For HfN (rock salt), we look for the share of Hf replaced by Sc that gives a heat capacity at 300 K of 19.56 J/(K·mol of atoms) within 0.05 J/(K·mol of atoms). The heat capacity at 300 K is calculated with PBEsol, using VASP 6.6.1. Only the following settings can be used in a run: 0, 25, 50, 75 and 100 %.

Starting at 75 %, the calculation gives 19.07 J/(K·mol of atoms). This is too low. One run does not show which direction to go, so a second run is made at 100 %. It gives 19.02 J/(K·mol of atoms). The last step went the wrong way. The next run is on the other side, at 50 %. It gives 19.27 J/(K·mol of atoms). That was a step in the right direction, though not far enough. At 25 %, further on, the result is 19.59 J/(K·mol of atoms). This lies within the tolerance around the target, and the search is complete after four runs.